**Screening crystals of space group P1 for a chosen formation energy**

Which of 10 crystals of space group P1 has a formation energy of -0.649 eV/atom, within 0.080 eV/atom? The formation energy is calculated with MACE-MPA-0 in MACE 0.3.16, one candidate at a time. Earlier calculations supply the following values of mean nearest-neighbour distance:

```
candidate,mean nearest-neighbour distance (Å)
LuTaO4,1.9755
Si14Ge4SnC,2.2745
Mg3ZnHg2Se6,2.5732
In4AsPO10,1.8388
TiSi2GeN4O2,1.7262
ZrSi2GeN4O2,1.7267
MgHf2CdFe4Re4,2.6469
MnReSb8,2.6420
Zr3Hf3O2,2.2511
HfSi2GeN4O2,1.7240
```

Earlier results for crystals of space group P1 show that those with a larger mean nearest-neighbour distance mostly have a higher formation energy. This guides the choice.

First comes In4AsPO10, which gives -1.777 eV/atom.

Too low. Moving to a larger mean nearest-neighbour distance, the next candidate is Zr3Hf3O2 (2.2511 Å), which yields -1.435 eV/atom.

That is too low, so a crystal with a larger mean nearest-neighbour distance comes next: Mg3ZnHg2Se6, with 2.5732 Å. It gives -0.808 eV/atom.

The value is too low, so MnReSb8 is tried next for its larger mean nearest-neighbour distance of 2.6420 Å. It gives 0.130 eV/atom.

Of all four runs, the one closest to the goal was that of Mg3ZnHg2Se6, at -0.808 eV/atom. By the results so far and the guiding rule, the crystal sought should have a mean nearest-neighbour distance between 2.5732 Å and 2.6420 Å, yet no candidate still untried lies there, and the search ends.